## Adjusting the pressure until GaInAsP (P3m1) has the required change in volume per atom

Which pressure puts the change in volume per atom of GaInAsP (P3m1) at -1.392 %, within 0.200 %? Calculations with PBEsol in VASP settle it. Runs are only available at 1, 2, 3 and 4 GPa.

At 3 GPa the result is -4.134 %. That is too low, and one run doesn't tell which way to go, so I tried 2 GPa: -2.837 %. Drawing a straight line through the last two results gives about 0.9 GPa. At 1 GPa, the closest setting, the result is -1.467 %. Close enough to -1.392 %, so that ends the search after three runs.